# Screening crystals of space group Cm for a target minimum direct gap

Using VASP with HSE06, I determine which of 11 crystals of space group Cm has a minimum direct gap of 3.511 eV, to within 0.060 eV, by calculating one candidate after another. All structures used here had first been relaxed with r2SCAN.

The mean atomic mass is already known for each candidate:

```
candidate    mean atomic mass (u)
Si5SnC6                        28
MgAu2SiSe3S                    89
AlGaIn2Sb4                    102
Si3Ge3SnC                      54
Hg3SeS2                       124
Al4SbAs3                       57
Y2Sc3AlN6                      35
GaIn5As6                       91
Ga4SbAs3                       78
Al4Sb2AsP                      57
MgSnS3                         48
```

Earlier results for crystals of space group Cm show that those with a higher mean atomic mass mostly have a smaller minimum direct gap. I use this to guide the choice of the next candidate.

My first calculation is for Ga4SbAs3. It gives 0.871 eV. Too low. The next candidate has a lower mean atomic mass: Si5SnC6 (28 u). The result is 3.487 eV. The result is close enough to 3.511 eV, so this crystal is my answer.